To find the share of Bi replaced by Sb that gives AlWBi (I4mm) a density of states near the Fermi level of 0.232 states/eV per atom (within 0.008 states/eV per atom), we ran a series of PBE calculations in VASP 6.6.1. For this question, the choice is limited to 0, 25, 50, 75 and 100 %, since those are the only settings at which runs are possible.

At 50 %, the result is 0.258 states/eV per atom. The value is above the target. With only one point we cannot tell the direction, so we try 25 %, which gives 0.310 states/eV per atom. The last change took us further from the target. Running instead at 100 %, on the opposite side, gives 0.191 states/eV per atom. From a linear estimate through the last two points, the target should be reached at roughly 74 %. Running at the nearest setting, 75 %, gives 0.228 states/eV per atom. This is acceptably close to the target of 0.232 states/eV per atom, so the search is complete.